At what pressure does the lattice parameter a of Ga2Pt (antifluorite) come to 5.854 Å, within 0.004 Å? Calculations with PBEsol in CP2K 2026.2 provide the answer. Only a fixed set of settings could be run, namely 0, 2, 4 and 6 GPa.

I began at 4 GPa, which gave 5.880 Å. The last result was too high, and because pressure usually shortens the lattice parameters, the following run used 6 GPa. It returned 5.856 Å. This falls within the tolerance, and the search was complete.